### Finding the share of Sr replaced by Ca that gives SrO (rock salt) a set mean nearest-neighbour distance

The mean nearest-neighbour distance of SrO (rock salt) depends on the share of Sr replaced by Ca. We look for the setting that gives 2.57 Å, within 0.01 Å. Each run uses WC in SIESTA. We restrict the search to the settings we can compute, which are 0, 25, 50, 75 and 100 %.

Run one uses 100 % and yields 2.39 Å. With the first run placed at the extreme end of the range and its result too low, the search could only move in one direction. 50 % was therefore tried next, giving 2.49 Å.

The last two runs give a linear estimate of about 10 %. We choose 0 %, the closest setting, and find 2.57 Å. The result is within the tolerance, so no further run is needed.